## Crystals that contain cadmium: picking a crystal by its band gap

We search 10 crystals that contain cadmium for a band gap of 0.96 eV within 0.04 eV, computing one candidate at a time with LDA in GPAW 26.7.0. All calculations use geometries relaxed beforehand with PBEsol.

The table gives the mean atomic mass, already known, for every candidate.

```
candidate    structure  mean atomic mass (u)
Na2Cd3Se2S2       Cmm2                    67
NaCdO2          P4/mmm                    42
MnCdS2              Cm                    58
CdHg3Te4         P-43m                   153
CdSb2O6          P-31m                    50
SrCd              R-3m                   100
Cd6TeSe3S2        P31m                    92
Na2CdSe2          Ibam                    63
Cd5PbS6           P3m1                    80
CdPbTeSe           R3m                   132
```

The choice follows a trend from earlier results for crystals that contain cadmium. Where the mean atomic mass is higher, the band gap is mostly smaller.

CdSb2O6 comes first, with a band gap of 1.47 eV. The result lies above the target. You move to a higher mean atomic mass and pick Cd5PbS6 (80 u), which yields 0.99 eV. That matches the target of 0.96 eV, and the search ends after two runs.